Calculations with Tersoff in LAMMPS determine the biaxial strain in the (11-20) plane at which the maximum zone-centre phonon frequency without LO shift of SiGe (P6_3mc) comes to 514.47 cm⁻¹, within 4.00 cm⁻¹. The accessible settings are limited to -4.5, -3, -1.5 and 0 %.

The first run, at 0 %, gives 506.20 cm⁻¹.

Since the first run, at an extreme setting, came out too low, only the settings on one side remain. Setting −3 % follows and gives 541.85 cm⁻¹.

With the target between the results at −3 % and 0 %, the next run at −1.5 % gives 524.41 cm⁻¹.

No setting meets the tolerance. The target 514.47 cm⁻¹ lies between the results for −1.5 % and 0 %, but neither is close enough. The nearest is 0 %, with 506.20 cm⁻¹. Linear interpolation reaches the target at about −0.7 %.